This page records a search for the biaxial strain in the (010) plane that brings the maximum atomic spin moment of MnCo4W3P4 (Pm) to 2.32 μB (tolerance 0.04 μB), using PBEsol as implemented in Quantum ESPRESSO 7.5. Results can be obtained at -1.6, -0.8, 0, +0.8 and +1.6 %, but not at intermediate or further settings.

The search begins at 0 %, where the result is 2.52 μB. The value is too high. To establish which way to move, a further run is made at +0.8 %, with the result 2.66 μB.

From a linear estimate based on the last two runs, about -1.14 % is expected to give the target. The calculation is therefore run at -0.8 % and returns 2.30 μB. The result is within the tolerance, so no further runs are needed. The search required three runs in total.